# Selecting one of the crystals with the rock-salt structure by minimum direct gap

The aim was to find, among 8 crystals with the rock-salt structure, one whose minimum direct gap is 3.33 eV to within 0.20 eV. I used HSE06 in the unnamed code and calculated one candidate at a time. The crystal structures come from an earlier relaxation with PBE. The known mean atomic mass of the candidates is as follows.

```
candidate  mean atomic mass (u)
YbS                         103
YbO                          95
ScN                          29
MgSe                         52
YbSe                        126
CaO                          28
RbF                          52
MgO                          20
```

For crystals with the rock-salt structure, earlier results indicate that a higher mean atomic mass mostly goes with a smaller value of minimum direct gap, and I chose the candidates with this in mind.

1. The first candidate is MgO, and its minimum direct gap comes out as 6.17 eV.
2. Too high, so I looked for a higher mean atomic mass and took MgSe (52 u). The result is 3.41 eV.

I therefore take this crystal as the answer to the search, after two runs in total.